We look for the pressure at which Ge2SeS (R-3m) has a lattice parameter a of 3.8567 Å. A deviation of up to 0.0020 Å is accepted. Each run is a PBEsol calculation with VASP. The list of possible settings is fixed: 0, 0.5, 1 and 2 GPa. Runs at other settings are not possible.

The search begins at 1 GPa, with a result of 3.8383 Å. So far the result is too low. From physics, pressure usually shortens the lattice parameters. The next setting is chosen on the side this points to. 0.5 GPa gives 3.8473 Å. A straight line through the last two points hits the target near −0.02 GPa. Running at 0 GPa, the closest setting, gives 3.8557 Å. This matches 3.8567 Å within the tolerance. No further runs are needed.